A sequence of runs with PBEsol in VASP is carried out to identify the biaxial strain in the (0001) plane at which the volume per atom of EuAgBi (P6_3/mmc) equals 26.664 Å³ within 0.020 Å³. The settings considered here are restricted to 0, +1, +2 and +3 %.

The search is begun at 0 %, where 26.497 Å³ is found.

It is known that stretching a crystal usually gives it more volume. With the current value too low, the calculation was therefore repeated at +2 %, which yielded 26.801 Å³.

A straight line through the last two runs reaches the target at about +1.1 %. The nearest available setting, +1 %, gives 26.652 Å³.

This lies within the tolerance, and the search was concluded after three runs.

A complete list of the runs, arranged chronologically, is given in the following table.

| strain (%) | volume per atom (Å³) |
|---|---|
| 0 | 26.497 |
| 2 | 26.801 |
| 1 | 26.652 |